The aim is to find the share of Ta replaced by Cr at which Ta5NbC6 (Pmmm) has a lattice parameter c of 9.287 Å (within 0.010 Å), using PET-OMat-S calculations carried out with UPET 0.3.1. Runs are restricted to 0, 40, 60, 80 and 100 %.

At 60 %, the initial value is 9.253 Å. With the result too low and no direction yet known, a second calculation at 40 % gives 9.282 Å. With 9.282 Å at 40 %, the target is met after two runs.